Which biaxial strain in the (001) plane gives SiGeO4 (P-42_1m) a minimum direct gap of 3.05 eV? We accept any result within 0.02 eV. To find out, we run revPBE calculations in SIESTA. Keep in mind how the structures were prepared. They were relaxed earlier with PBEsol. Only the following settings can be chosen for a run: -1.2, 0, +1.2 and +2.4 %.

First we try +2.4 %. We obtain 2.66 eV. A result that is too low at the outermost setting leaves only one direction open. The subsequent run therefore used +1.2 %, for which the value was 2.77 eV. Let us use a straight line through the last two results. It suggests about -1.9 %. The closest setting we can run is -1.2 %. The result there is 3.06 eV. This value lies within the tolerance. The search ends after three runs.